Take 9 sheets that contain antimony. We look for an interlayer binding energy of 0.38 J/m², with a tolerance of 0.01 J/m². We calculate one crystal after another with PET-MAD-S 1.6+D3(BJ) in UPET.

Earlier calculations already give the layer spacing for each candidate. The table shows them.

```
candidate                     form  layer spacing (Å)
ScSbTeSe2     parallel, Te over Sb              9.880
GaSbSe2S   turned 180°, Se over Sb              9.210
BiSbTe2Se  turned 180°, Te over Se             10.299
Sb2TeSe2   turned 180°, Se over Sb              9.934
ScSbTe3       parallel, Te over Sb             10.443
BiSbS3       turned 180°, S over S             10.101
SbAsTeSe2     parallel, Se over Se             10.494
BiSbTeSe2  turned 180°, Se over Se             10.817
BiSbTe3       parallel, Te over Te             11.569
```

Here is a rule of thumb for sheets that contain antimony. When the layer spacing is larger, the interlayer binding energy is mostly lower. Earlier results support this, and we use it to choose. We calculate SbAsTeSe2 first and get 0.20 J/m². The value is below the target. Next comes a crystal with a smaller layer spacing: GaSbSe2S, at 9.210 Å. Its result is 0.38 J/m². That is close enough to the target. This crystal is the one, and it took two runs to find.